The target is a band gap of 0.4 eV, within 0.1 eV, among 10 crystals of space group C2/m. We evaluate the candidates singly with r2SCAN in the unnamed code. Earlier calculations give the volume per atom of each candidate, as the table lists.

```
candidate,volume per atom (Å³)
MgO,9.3
Te3As2,30.8
HgC2S2N2,20.5
Al3Cu2,14.5
Ga2O3,10.5
Pb,32.4
Nb2O5,14.0
Mo5SnO12,11.2
Li2PdO3,9.0
Si,21.0
```

Earlier results for crystals of space group C2/m show that those with a larger volume per atom mostly have a smaller band gap. This guides the choice of candidates. Ga2O3 comes first and gives 3.0 eV. The result exceeds the target. We therefore pick Si, whose volume per atom is larger at 21.0 Å³, and obtain 0.4 eV. This crystal is the one the search looks for, so it ends here.